We want to know at which biaxial strain in the (100) plane the maximum zone-centre phonon frequency without LO shift of Th3Si2 (P4/mbm) comes to 338.85 cm⁻¹, give or take 1.00 cm⁻¹. The calculations were done with PBEsol in the unnamed plane-wave code. I should say that runs are possible at -2, -1, 0, +1 and +2 % and at nothing in between.

The first run was at 0 %, with a result of 345.38 cm⁻¹.

That is too high, and from one run alone it isn't clear which way to go, so the second run was at +1 %. It gave 338.88 cm⁻¹. That meets the target within the tolerance, so there was no need to go further. In all, the search used two runs.